# Searching among crystals of space group I4/mmm for a wanted maximum zone-centre phonon frequency without LO shift

Here we search 9 crystals of space group I4/mmm for one with a maximum zone-centre phonon frequency without LO shift of 743.2 cm⁻¹, with a tolerance of 20.0 cm⁻¹. Each step is a PBEsol calculation in VASP for a single candidate.

From earlier calculations, we already know the mean nearest-neighbour distance of each candidate. They are listed here.

<table>
<tr><th>candidate</th><th>mean nearest-neighbour distance (Å)</th></tr>
<tr><td>AlRe2</td><td>2.6258</td></tr>
<tr><td>HfAu2</td><td>2.8702</td></tr>
<tr><td>BaZn2P2</td><td>2.6361</td></tr>
<tr><td>GaCu2</td><td>2.5303</td></tr>
<tr><td>Li4I2O</td><td>2.2052</td></tr>
<tr><td>SnPb2SeS2</td><td>2.9213</td></tr>
<tr><td>Sc2BC2</td><td>1.7761</td></tr>
<tr><td>Sb2SeO2</td><td>2.4269</td></tr>
<tr><td>SnPb2S3</td><td>2.8899</td></tr>
</table>

A useful pattern from earlier results: among crystals of space group I4/mmm, a larger mean nearest-neighbour distance mostly comes with a lower maximum zone-centre phonon frequency without LO shift. We will use this as a guide.

1. The first candidate is GaCu2, and its maximum zone-centre phonon frequency without LO shift comes out as 198.9 cm⁻¹.
2. Too low. The next candidate should have a smaller mean nearest-neighbour distance, so we take Li4I2O, at 2.2052 Å, and get 568.1 cm⁻¹.
3. To bring the value up toward the target, we try Sc2BC2, with a smaller mean nearest-neighbour distance of 1.7761 Å. The result is 1322.5 cm⁻¹.

The search is now finished, and it has not found the crystal we were after. From the rule behind the search and the values computed so far, the mean nearest-neighbour distance should fall between 1.7761 Å and 2.2052 Å. Checking the remaining candidates shows that none of them is in this range. The nearest result came from Li4I2O, at 568.1 cm⁻¹.